We are looking for a crystal among 10 crystals that contain silver whose formation energy is -0.8704 eV/atom to within 0.0400 eV/atom. The formation energy is calculated for one candidate after another, using PET-MAD-S 1.6 in UPET.

The mean atomic mass is already known for every candidate and is listed in the table below.

```
candidate     structure  mean atomic mass (u)
AgAu3            I4/mmm                   175
Al12CuAgIr2        P3m1                    55
AgMo4              Fmmm                    98
InAg2          P6_3/mmc                   110
CaZrAg2Pb2        P-62m                   127
AgSbS3             C2/m                    65
Al3Ag5Sb4          Pmm2                    92
AgSn3        Cu3Au type                   116
Li2Ag3Au3         P-6m2                   116
AgAsF4             Cmmm                    43
```

To choose among the candidates, we relied on a trend seen in earlier results for crystals that contain silver: a higher mean atomic mass mostly goes with a higher formation energy. The first candidate is AgSbS3, and its formation energy comes out as -0.0889 eV/atom. Since we are above the target, we look for a lower mean atomic mass. For AgAsF4 it is 43 u, and the result is -1.6851 eV/atom. Drawing a straight line through the last two results, we expect the target near a mean atomic mass of 54 u. The closest remaining candidate is Al12CuAgIr2 (55 u), which yields -0.3152 eV/atom. In all, three runs were made. Read together with the rule behind the search, their results put the mean atomic mass of the wanted crystal between 43 u and 55 u. No remaining candidate has a mean atomic mass in that range, so the search ends without a result. The closest was Al12CuAgIr2, at -0.3152 eV/atom.